The question is which of 14 crystals that contain oxygen has a density of 2.4 g/cm³, to within 0.3 g/cm³. The density is calculated for one candidate at a time with VASP 6.6.1 at the LDA level.

For each candidate, the mean atomic mass is available beforehand, as shown below.

```
candidate         structure  mean atomic mass (u)
CoO               rock salt                 37.47
AgPdO2                 Pmmm                 61.57
TiCO3                  R-3c                 21.57
MgO                   Pm-3n                 20.15
SrO               rock salt                 51.81
PbO2                 rutile                 79.73
CaO             zinc blende                 28.04
Fe2O3                  R-3c                 31.94
KHCO2                  Cmcm                 16.82
ZrO2               P4_2/nmc                 41.07
CeO2               fluorite                 57.37
SnO               rock salt                 67.35
PbO               NiAs type                111.60
KSnO3      cubic perovskite                 41.16
```

Which candidate to try is decided with reference to crystals that contain oxygen, for which earlier work shows that a higher mean atomic mass is mostly accompanied by a higher density.

1. We begin with PbO, which gives 10.9 g/cm³.
2. This is too high, so a crystal with a lower mean atomic mass is taken next: CaO, whose mean atomic mass is 28.04 u. It gives 2.8 g/cm³.
3. A linear estimate places the target at a mean atomic mass of about 23.91 u, and the remaining candidate nearest to it is TiCO3, whose mean atomic mass is 21.57 u. Its result is 4.1 g/cm³.
4. Against expectation, TiCO3 lies further from the target than before, which shows that the mean atomic mass alone does not decide the outcome. We proceed with the search. The next candidate, KHCO2, has a lower mean atomic mass, namely 16.82 u, since the last result was too high. Its value is 2.3 g/cm³.

This is the crystal that was looked for, and no further candidates need be examined.